Goal: a formation energy of −0.809 eV/atom (tolerance 0.090 eV/atom) among 9 crystals that contain hafnium. Method: PBEsol in the unnamed code, one candidate per run. For every candidate, the mean atomic mass was known beforehand. It is listed below.

| candidate | structure | mean atomic mass (u) |
|---|---|---|
| HfSi2O6 | C222 | 37 |
| BaHfFe2O6 | P4/mmm | 52 |
| HfTiSnN3 | I4mm | 65 |
| KLaHf2O6 | I-42m | 63 |
| Hf6CoNi3Si6 | Cm | 92 |
| HfMn3Fe3SiGe5 | P2 | 69 |
| HfTaSi | Fmmm | 129 |
| HfTaVC2 | R3m | 87 |
| ZrHfPb2O6 | Pmm2 | 78 |

Earlier results for crystals that contain hafnium link the two properties: a higher mean atomic mass mostly means a higher formation energy. I pick the candidate accordingly.

My first calculation was for HfSi2O6. It gave −2.968 eV/atom.

To bring the value up, I picked Hf6CoNi3Si6, with a higher mean atomic mass (92 u), and got −0.935 eV/atom.

Since the value falls short of the target, I took HfTaSi, whose mean atomic mass is higher at 129 u. The result was −0.703 eV/atom.

The search closes without a match. Judging by the guiding rule and what I have computed so far, the mean atomic mass of the wanted crystal should be between 92 u and 129 u. Among the candidates I have not yet tried, none lies in this window. The nearest value I obtained was HfTaSi's, at −0.703 eV/atom.